# A search over the biaxial strain in the (001) plane for a wanted band gap of MgZn3S4 (Pmm2)

The question here is which biaxial strain in the (001) plane gives MgZn3S4 (Pmm2) a band gap of 3.39 eV, to within 0.01 eV. Calculations with HSE06@PBE, run in GPAW, are used to answer it. Before these calculations, the crystal structures had been relaxed with PBE. The possible settings for a run are limited to 0, +1, +2 and +3 %, so the answer has to be found among these values.

Starting at +1 %, the result is 3.30 eV. This is too low. One run does not show which way to move, so a second run is made at +3 %. It gives 3.13 eV.

The last two runs, joined by a straight line, point to roughly -0.1 %. The closest setting that can be used is 0 %, and it yields 3.39 eV. That is within the tolerance, and no further run is needed.